At what pressure does the lattice parameter a of TiNbCl6 (Fm-3m) reach 9.5503 Å, within 0.0100 Å? Calculations with AM05 in VASP answer the question. Runs were possible at a fixed set of values, namely 0, 1, 2 and 4 GPa.

At 0 GPa, the first calculation yields 9.5813 Å.

The value stands too high at this point. Because pressure usually shortens the lattice parameters, the right move is clear. The search goes to 1 GPa. There it finds 9.5263 Å. The two neighbouring settings 0 GPa and 1 GPa enclose the target of 9.5503 Å. Yet neither result lands within the tolerance. There is no setting in between to try. The best available is 1 GPa, at 9.5263 Å. A linear estimate places the target near 0.6 GPa.